## Matching a wanted band gap within crystals of space group R3

This section looks for a band gap of 4.55 eV, within 0.20 eV, among 10 crystals of space group R3. We compute the band gap of each candidate separately, with LAK in VASP 6.6.1. Before these calculations, the structures were relaxed with a different method, PBE. For all candidates, the mean atomic mass is known in advance. It is given below.

```
candidate,mean atomic mass (u)
Al3InO6,29.2
Mg2HfGeO6,39.6
Ru4SiGe3,81.3
Li2TaNbS6,48.0
Ta3Nb3HgSn,142.6
MgZnGe2O6,33.1
Li2NbBiS6,50.8
Co3PtSi4,60.5
CoNi2WO6,45.6
AlFeBi2O6,59.7
```

Among crystals of space group R3, earlier results link a higher mean atomic mass to a smaller band gap in most cases. This guides the search.

The search begins with Ta3Nb3HgSn, which gives a band gap of 0.00 eV. Too low. The next candidate should have a lower mean atomic mass. Co3PtSi4, at 60.5 u, gives 0.00 eV. The result is too low. We turn to a lower mean atomic mass and choose MgZnGe2O6 (33.1 u). It yields 3.64 eV. The value falls short of the target. A lower mean atomic mass is called for. Al3InO6 has 29.2 u and gives 4.51 eV. This is the crystal that was sought.